Target electron affinity: a search through films that contain hafnium

Target: an electron affinity of 3.647 eV, within 0.090 eV. Candidates: 8 films that contain hafnium. Each is calculated in turn with PBE in CP2K 2026.2. Before these calculations, all structures were relaxed with PBEsol.

For each candidate, the band gap was calculated earlier. The table below collects these values.

| candidate | crystal structure | film | band gap (eV) |
|---|---|---|---|
| HfSnO4(010) | Cmmm | 13.6 Å | 1.660 |
| Y2HfGeO7(010) | Cm | 13.9 Å | 3.717 |
| HfSiO4(110) | I4_1/amd | 9.3 Å | 4.461 |
| Hf2SO3(001) | – | 10 Å, S at the surface | 2.716 |
| Sr2HfSnO6(100) | I4/m | 5.7 Å | 2.998 |
| SrHfO3(100) | I4/mcm | 11.4 Å | 3.945 |
| HfTiO4(001) | C2/m | 21.6 Å | 2.555 |
| HfSiC2(11-20) | R3m | 9.9 Å | 0.806 |

Among films that contain hafnium, a larger band gap mostly goes with a smaller electron affinity. Earlier results show this. The search uses it as a guide. The search starts with Y2HfGeO7(010). The calculated electron affinity is 1.927 eV. Since the value is too low, HfTiO4(001) follows. Its band gap of 2.555 eV is smaller. The calculation gives 3.634 eV. The condition is fulfilled by this crystal. No further candidates are examined.